# Worked example: the uniaxial strain along z at which TiO2 (anatase) reaches a given width of the top valence band

The task is to find the uniaxial strain along z at which TiO2 (anatase) has a width of the top valence band of 0.82 eV, within 0.01 eV. Each trial is a PBE calculation in the unnamed plane-wave code. The settings at which a run can be made are 0, +0.6, +1.2, +1.8, +2.4 and +3 %, and none besides.

The opening run is made at +3 %, and it returns 0.72 eV. With the first run made at a limit of the range and its value too low, settings on only one side are left for consideration. +1.8 % is selected next. The result is 0.77 eV. A linear estimate from the last two runs puts the target at roughly +0.60 %. The nearest setting we can use is +0.6 %, and there the result is 0.82 eV. The value is now close enough to 0.82 eV, and no further runs are needed.

For reference, the following table gathers every run made in this exercise, in the order performed.

\begin{tabular}{lr}
\hline
strain (\%) & top valence band width (eV) \\
\hline
3 & 0.72 \\
1.8 & 0.77 \\
0.6 & 0.82 \\
\hline
\end{tabular}